## Searching crystals of space group C2/m for a target density

Target: a density of 5.086 g/cm³ ± 0.200 g/cm³, among 10 crystals of space group C2/m. Each density is calculated individually with r2SCAN in the unnamed plane-wave code.

For all candidates, the mean atomic mass is known in advance:

| candidate | mean atomic mass (u) |
|---|---|
| Hf2V2CN3 | 64.11 |
| Y2Sc3InN6 | 42.63 |
| TiMo6 | 89.08 |
| RbK5F6 | 32.91 |
| Na3Y2ScO6 | 32.31 |
| CdSn5Se6 | 98.32 |
| Ba2SrCaCu4Bi4 | 124.37 |
| TaNb4Ru5 | 105.79 |
| Sc5InN6 | 35.30 |
| Al2Cu2Pt | 75.23 |

The choice of candidate follows a trend seen in earlier results for crystals of space group C2/m: a higher mean atomic mass mostly comes with a higher density. For Na3Y2ScO6, the first candidate, the calculated density is 4.104 g/cm³. Below the target, so the search turns to a higher mean atomic mass. Y2Sc3InN6, at 42.63 u, yields 5.579 g/cm³. The last two results, on a straight line, reach the target at a mean atomic mass of about 39.18 u. We take Sc5InN6 (35.30 u), the nearest remaining, and get 5.058 g/cm³. The search therefore ends here, with this crystal as the one sought.